**Screening crystals that contain niobium for a chosen minimum direct gap**

Target: a minimum direct gap of 2.015 eV (tolerance 0.050 eV) among 10 crystals that contain niobium. I run PBEsol in VASP on one candidate after another. From earlier calculations I already have the formation energy of each candidate:

```
candidate         structure  formation energy (eV/atom)
Nb2ZnCdO7              Imma                     −2.1585
NaNb2CuO6                R3                     −2.2733
NbGaO4               P2_1/c                     −2.2537
YNbO4               P-42_1m                     −3.1919
NbRuBi         half-Heusler                     −0.0534
AgNbO3     cubic perovskite                     −1.8928
MgNb2O6            P4_2/mnm                     −2.8231
TaNbO5                 Pmm2                     −2.8295
Nb3B3N8                 P-6                     −0.6300
NbNO                 I4_1md                     −1.8100
```

Earlier results for crystals that contain niobium show that those with a higher formation energy mostly have a smaller minimum direct gap. I use this to choose the next candidate.

First candidate: MgNb2O6. Its minimum direct gap comes out as 2.274 eV.

Too high, so next a crystal with a higher formation energy: NbGaO4, at −2.2537 eV/atom. It gives 2.333 eV.

The result for NbGaO4 moved away from the target, against the rule of thumb, so formation energy is not all that counts. I carry on. Since the value is too high, I pick AgNbO3, whose formation energy is higher at −1.8928 eV/atom. Result: 1.560 eV.

A straight line through the last two results puts the target at a formation energy of about −2.1052 eV/atom. Of the candidates left, Nb2ZnCdO7 is nearest (−2.1585 eV/atom), and it gives 2.025 eV.

This crystal meets the target of 2.015 eV, and the search is over.